Calculations with LAMMPS at the MEAM level are applied to 13 crystals of two elements, one at a time, to find a crystal whose Debye temperature is 371.08 K within 6.00 K. The mean atomic mass of every candidate is already known and is listed in the following table.

| candidate | structure | mean atomic mass (u) |
|---|---|---|
| CoCu | NiAs type | 61.2 |
| MnCo3 | Cmmm | 57.9 |
| LiMg | CsCl type | 15.6 |
| Co3Cu2 | Immm | 60.8 |
| Al3Co | P-6m2 | 35.0 |
| Co2Ni5 | Immm | 58.8 |
| Co3Ni | Cu3Au type | 58.9 |
| Cu4Pd | I4/m | 72.1 |
| Fe7Ni2 | P-31m | 56.5 |
| Ni4Pt3 | C2/m | 117.1 |
| FeNi2 | I4/mmm | 57.7 |
| MnFe6 | C2/m | 55.7 |
| V4Pd5 | I4/mmm | 81.8 |

Earlier results for crystals of two elements point to a common trend: where the mean atomic mass is higher, the Debye temperature is mostly lower. This relation guided the choice of candidates.

The search starts with MnFe6, for which the calculation gives 472.30 K. The value lies above the target, which points to a candidate whose mean atomic mass is higher. For V4Pd5, with 81.8 u, the result is 333.71 K. On a linear estimate from the two latest results, the target corresponds to a mean atomic mass of roughly 74.8 u, so Cu4Pd (72.1 u), the closest of those left, is calculated next and yields 328.67 K. The value for Cu4Pd departs from the target rather than approaching it, a reminder that the mean atomic mass is not the only factor involved. As the result falls short of the target, the search turns to a crystal with a lower mean atomic mass, namely Fe7Ni2 (56.5 u), and obtains 371.70 K. This value matches the target of 371.08 K within the tolerance, so this crystal is the one sought.